Target: a transverse speed of sound of 2.55 km/s, within 0.05 km/s, from a pool of 11 crystals that contain fluorine. Each run covers one candidate, using PET-OMAD-S in UPET 0.3.1.

The table below lists the volume per atom for each candidate, as known from earlier calculations.

| candidate | volume per atom (Å³) |
|---|---|
| Rb3KF4 (Pm-3m) | 21.385 |
| AgHF2 (R-3m) | 13.807 |
| Rb4ClF3 (Pm-3m) | 26.429 |
| Li3HF2 (C2/c) | 8.021 |
| K4ClF3 (Pm-3m) | 22.617 |
| SrF2 (fluorite) | 15.902 |
| LiPF6 (R-3) | 11.348 |
| K4H3F (Pm-3m) | 20.873 |
| BaSiF6 (R-3m) | 13.033 |
| Cs4ClF3 (Pm-3m) | 31.162 |
| K4BrF3 (Pm-3m) | 24.494 |

Among crystals that contain fluorine, a larger volume per atom has mostly gone with a lower transverse speed of sound in earlier results, and the search uses this as a guide.

1. We start with K4BrF3, which gives 2.27 km/s.
2. Since the result falls short, the next pick has a smaller volume per atom: K4ClF3 at 22.617 Å³, yielding 2.49 km/s.
3. A straight line through the last two results puts the target at a volume per atom of about 22.105 Å³. Of the candidates left, Rb3KF4 comes nearest with 21.385 Å³, and it gives 2.04 km/s.
4. The rule of thumb fails for Rb3KF4, whose result moved away from the target. Volume per atom is not everything, so we keep going. Since the result falls short, the next pick has a smaller volume per atom: SrF2 at 15.902 Å³, yielding 2.85 km/s.
5. The value lies above the target. Next is K4H3F, whose volume per atom of 20.873 Å³ is larger, and it gives 2.57 km/s.

That matches the target of 2.55 km/s, and the search among crystals stops here.